The task is to find, among 10 crystals of space group P4/nmm, one whose density is 9.17 g/cm³ within 0.20 g/cm³. Calculations use PBE in Quantum ESPRESSO, one crystal at a time. Known mean atomic masses of the candidates:

| candidate | mean atomic mass (u) |
|---|---|
| KMgAs | 46.1 |
| LiScC2 | 19.0 |
| BaO | 76.7 |
| LaCuSO | 62.6 |
| LaZn2GaAs | 82.9 |
| TiAg | 77.9 |
| NbPO5 | 29.1 |
| SrAu2As2 | 126.3 |
| CuBiSeO | 91.9 |
| LaIO | 93.9 |

Among crystals of space group P4/nmm, a higher mean atomic mass has mostly gone with a higher density in earlier results, and the choice follows this. First: KMgAs, with a density of 2.79 g/cm³. Too low. Next comes SrAu2As2, with a higher mean atomic mass of 126.3 u, giving 9.19 g/cm³. This is the crystal the search was for, and no further candidate is checked.